# Mg2SiGeN4 (Pc): finding the share of Mg replaced by Zn that gives a wanted volume per atom

We looked for the share of Mg replaced by Zn at which the volume per atom of Mg2SiGeN4 (Pc) comes to 10.965 Å³, allowing a tolerance of 0.020 Å³. Each run used PET-MAD-S 1.6+D3(BJ) in UPET. Calculations are available only at the following settings: 0, 25, 50, 75 and 100 %.

Starting from 100 %, the first result is 10.689 Å³. The first run sat at one end of the available settings and its value came out too low. That leaves only the settings on one side, so the next run uses 75 %, which gives 10.781 Å³. A straight line through the last two runs reaches the target at about 25 %. The nearest available setting is 25 %, which gives 10.954 Å³. This is within the tolerance of the target, so the search stops here after three runs.